We looked for the pressure at which NbS (NiAs type) has a Fermi velocity of 5.458 ×10⁵ m/s, to within 0.009 ×10⁵ m/s, using LDA in SIESTA. Calculations could be set up at 0, 2.5, 5 and 7.5 GPa and at no other settings.

We started at 0 GPa, which gave 5.287 ×10⁵ m/s. After the first run at the end of the range gave too low a value, the only settings left were on one side of it. We ran 5 GPa next. The result was 5.405 ×10⁵ m/s.

Following a straight line through the last two points, the target should be reached near 7.2 GPa. We used 7.5 GPa, the nearest available setting, and obtained 5.460 ×10⁵ m/s. This was within the tolerance, so the search ended after three runs.